We ask which of 13 crystals that contain gallium has a Young's modulus of 46.4 GPa, within 0.4 GPa. The Young's modulus is calculated with PBE+D3(BJ) in the unnamed code, one candidate at a time.

For each candidate, the table below lists the mean nearest-neighbour distance obtained in earlier calculations.

| candidate | structure | mean nearest-neighbour distance (Å) |
|---|---|---|
| Ga3InSeS3 | P3m1 | 2.43 |
| GaInSe2 | P-3m1 | 2.57 |
| GaInSe3 | R3m | 2.51 |
| YGaN2 | P-4m2 | 2.07 |
| Al3GaTe2Se2 | P3m1 | 2.53 |
| GaIn3TeSe3 | Cm | 2.61 |
| Ga4Te3Se | P-3m1 | 2.54 |
| Al2GaTl3TeSe5 | Cm | 2.52 |
| GaSe | P6_3mc | 2.46 |
| Ga3InTe4 | P3m1 | 2.63 |
| Al2GaIn3Se6 | Cm | 2.56 |
| Ga3InSe2S2 | P3m1 | 2.46 |
| GaIn3Se4 | Cm | 2.59 |

Among crystals that contain gallium, a larger mean nearest-neighbour distance has mostly gone together with a lower Young's modulus in earlier results, and the search makes use of this.

A first calculation on Al2GaTl3TeSe5 yields 36.9 GPa. This is too low, so a crystal with a smaller mean nearest-neighbour distance is chosen next: Ga3InSeS3, with a mean nearest-neighbour distance of 2.43 Å. It gives 47.7 GPa. This is too high, so a crystal with a larger mean nearest-neighbour distance is chosen next: Ga3InSe2S2, with a mean nearest-neighbour distance of 2.46 Å. It gives 46.5 GPa. This crystal is therefore the one being looked for, and the search stops.